## Choosing biaxial strain in the (010) plane to set the strain normal to the plane of Sc2Ta2GaAs (F222)

I search for the biaxial strain in the (010) plane that brings the strain normal to the plane of Sc2Ta2GaAs (F222) to 1.288 % ± 0.100 %, calculating with PET-MAD-S 1.6 in UPET 0.3.1. I can run calculations only at the following settings: -1.6, -0.8, +0.8 and +1.6 %.

My first run is at +1.6 %. It gives -1.218 %.

Result so far: too low. It is known that a crystal that is stretched in a plane usually gets thinner across it, which points to -0.8 %. That run gives 0.641 %.

From a straight line through the last two points, the target lies at roughly -1.64 %. I use -1.6 % and get 1.313 %.

This result lies within the tolerance of the target, and I stop after three runs.